**Picking one of the crystals that contain platinum by its Young's modulus**

The goal is a Young's modulus of 459 GPa, within 9 GPa, among 11 crystals that contain platinum. The candidates are calculated one by one with MACE-MPA-0 in MACE. From previous calculations we already know the formation energy of each candidate. These values are listed here.

```
candidate	formation energy (eV/atom)
Co3Pt2Mo5 (P4/mmm)	-0.080
Fe2PdPt (C2/m)	-0.066
NiCuPt (P3m1)	-0.029
CoPtIr2Si4 (Pm)	-0.659
Ni5Pt (C2/m)	-0.039
FePtIr6 (P4/mmm)	0.020
Fe3NiPt3Ir (P2/m)	-0.094
Co2NiPt (P4/mmm)	-0.056
ThPt (Cmcm)	-1.214
Pt3RhO8 (P2/m)	-0.698
Pt5IrSiGe2 (Pm)	-0.390
```

For crystals that contain platinum, earlier results suggest that the formation energy and the Young's modulus mostly rise together, so those with a higher formation energy tend to have a higher Young's modulus. This guides the choice. Starting with CoPtIr2Si4, the Young's modulus is 233 GPa. Below target. A candidate with a higher formation energy is taken: FePtIr6, formation energy = 0.020 eV/atom, giving 460 GPa. The calculation for FePtIr6 gives 460 GPa, which meets the target of 459 GPa. In total, two runs were needed.